Choosing the strain along [100] under uniaxial stress that gives Fe5Ni (Cmmm) a wanted uniaxial stress

This search concerns Fe5Ni (Cmmm) and its uniaxial stress. The target is -1.14 GPa, with a tolerance of 0.10 GPa. The setting to vary is the strain along [100] under uniaxial stress, and the runs use EAM in LAMMPS 22 Jul 2025. The only settings that can be computed are -1, -0.5, +0.5 and +1 %.

The first setting tried is +0.5 %. The calculation gives 0.64 GPa. At this point the value is too high. The relevant fact is that more stretching needs more tensile stress. This points to -0.5 % as the next setting. The run gives -0.62 GPa. A straight line through the two latest runs suggests about -0.91 %. The run is made at -1 %, the closest available setting. It gives -1.18 GPa. This is within the tolerance of the target. The search stops here.

The runs described above are summarized in the next table. Their order is the order in which they were made.

```
strain (%)  uniaxial stress (GPa)
0.5                          0.64
-0.5                        -0.62
-1                          -1.18
```